## Which strain along [100] under uniaxial stress gives the wanted mean nearest-neighbour distance for In3Sb2As (Imm2)

The mean nearest-neighbour distance of In3Sb2As (Imm2) should come to 2.708 Å, within 0.001 Å. I searched for the strain along [100] under uniaxial stress that does this, using PBEsol in VASP 6.6.1. Keep in mind that the settings are limited to -1.5, -0.75, 0, +0.75 and +1.5 %.

I started at -1.5 %. That gave 2.697 Å. We are too low at this point. It is known that stretching a crystal usually moves its atoms apart. That points to 0 %, which gives 2.703 Å.

Drawing a straight line through the last two points gives about +1.25 %. The closest I could run was +1.5 %, which gave 2.708 Å. This lies within the tolerance of the target. The search took three runs.

The table below lists every run in order.

| strain (%) | mean nearest-neighbour distance (Å) |
|---|---|
| -1.5 | 2.697 |
| 0 | 2.703 |
| 1.5 | 2.708 |